Goal: a band gap of 3.872 eV (within 0.007 eV) for ZrO2 (I4_1/amd), to be reached by adjusting the biaxial strain in the (110) plane. All runs used PBEsol in VASP 6.6.1. Runs were possible only at -3, -2, -1 and 0 %.

First run at 0 %: 3.889 eV.

The result of the first run, made at an end of the range of settings, was too high. That left only the settings on one side. −2 % was tried next and gave 3.795 eV.

Since the target fell between the runs at −2 % and 0 %, a run at −1 % was made next. Result: 3.852 eV.

Between the neighbouring settings −1 % and 0 % the result crossed the target, 3.872 eV, but neither run landed within the tolerance. Best result: 0 %, giving 3.889 eV. A straight-line estimate placed the target near −0.5 %.